The aim is to find, among 9 crystals with the Heusler structure, one whose Fermi velocity is 4.581 ×10⁵ m/s to within 0.200 ×10⁵ m/s. Each candidate is calculated in turn with HISS, using the unnamed code.

The table below lists the mean atomic mass of each candidate, which is already known.

| candidate | mean atomic mass (u) |
|---|---|
| Al2CoIr | 76 |
| LiCo2Ge | 49 |
| Al2PtIr | 110 |
| TaNbW2 | 160 |
| TaW2Mo | 161 |
| HfAlNi2 | 81 |
| Al2RhIr | 87 |
| TiTaW2 | 149 |
| VAlNi2 | 49 |

Among crystals with the Heusler structure, a higher mean atomic mass has mostly gone with a higher Fermi velocity in earlier results. We use that to guide the choice. First up is TiTaW2, with a Fermi velocity of 6.336 ×10⁵ m/s. The result is too high, so the next mean atomic mass should be lower. Al2PtIr has 110 u. It gives 5.983 ×10⁵ m/s. The value lies above the target, and Al2CoIr, whose mean atomic mass of 76 u is lower, is tried next. The result is 4.493 ×10⁵ m/s. This is the crystal we were looking for, so the search stops here.